# La2CuO4 (I4/mmm): finding the strain along [110] under uniaxial stress that gives a chosen volume per atom

Using PET-OMat-S in UPET, I searched for the strain along [110] under uniaxial stress that brings the volume per atom of La2CuO4 (I4/mmm) to 14.859 Å³, within 0.010 Å³. The settings are limited to 0, +1.2, +2.4 and +3.6 %, so any run has to use one of them.

I started at 0 %, which gave 14.567 Å³. The value so far is too low. Since stretching a crystal usually gives it more volume, I moved to +2.4 %, which gave 14.758 Å³. The last two runs put the target at about +3.7 % on a straight line. At +3.6 %, the nearest available setting, I got 14.856 Å³. Since this lies within the tolerance, no further runs were needed. The search took three runs in total.